Calculations with PBE in GPAW are used to find the biaxial strain in the (0001) plane that brings the minimum direct gap of BePdF6 (R-3) to 1.50 eV, within 0.01 eV. Calculations are available only at the following settings: -3.6, -2.4, -1.2 and 0 %.

Starting at 0 %, the value comes out as 1.41 eV. A value that is too low at an extreme setting leaves one direction open. The search moves to −2.4 %, which gives 1.47 eV.

By a linear estimate, the target lies at about −3.6 %. The next run uses the nearest available setting, −3.6 %, and gives 1.50 eV. The result meets the target of 1.50 eV within the tolerance, so no further run is needed. The search took three runs.

All runs, in the order performed, are collected in the table below.

| strain (%) | minimum direct gap (eV) |
|---|---|
| 0 | 1.41 |
| −2.4 | 1.47 |
| −3.6 | 1.50 |